Among 14 crystals that contain tungsten, which one has a formation energy of -0.843 eV/atom, within 0.020 eV/atom? We calculate the formation energy one candidate at a time with MACE-MPA-0+D3(BJ) in MACE.

To start with, this is the mean nearest-neighbour distance of each candidate from earlier calculations:

```
candidate	mean nearest-neighbour distance (Å)
WMo3S8 (Imm2)	2.406
W2TeSe2S (Cm)	2.510
WMo3TeS7 (P3m1)	2.437
Cu2WSe2S2 (Fmm2)	2.300
WMo3Se4S4 (R3m)	2.445
W2SeS3 (Pm)	2.426
W2Se3S (Cm)	2.481
WSeS (C2/m)	2.447
WMoSe4 (P-6m2)	2.537
WMo2Se6 (Cm)	2.533
W3MoSe2S6 (Cm)	2.426
W4SeS7 (Cm)	2.417
W3MoS8 (Pmm2)	2.406
WMoS4 (P-6m2)	2.409
```

What guides the choice is a trend in earlier results for crystals that contain tungsten: where the mean nearest-neighbour distance is larger, the formation energy is mostly higher too.

Our first pick is WMoSe4. It comes out at -0.648 eV/atom.

The result is too high, so a crystal with a smaller mean nearest-neighbour distance comes next: W2Se3S, with a mean nearest-neighbour distance of 2.481 Å. It gives -0.675 eV/atom.

The value lies above the target. A crystal with a smaller mean nearest-neighbour distance should help, so W2SeS3 (2.426 Å) is next, giving -0.855 eV/atom.

With that result, close to -0.843 eV/atom, this crystal is the one the search was looking for.